The aim was a band gap of 6.16 eV for Al2O3 (R-3c), with a tolerance of 0.03 eV, reached by varying the biaxial strain in the (0001) plane. All runs were done in FLEUR at the PBEsol level. Runs were available for -0.8, 0, +0.8 and +1.6 %, and only for these.

The search began at 0 %, which gave 5.99 eV.

Too low so far. The direction could not be told from one run, so a run at +0.8 % was added, which gave 5.75 eV.

A straight line through the last two runs reached the target at about -0.57 %. The nearest available setting was -0.8 %, which gave 6.16 eV.

That met the target: at -0.8 %, the result was 6.16 eV, after three runs in all.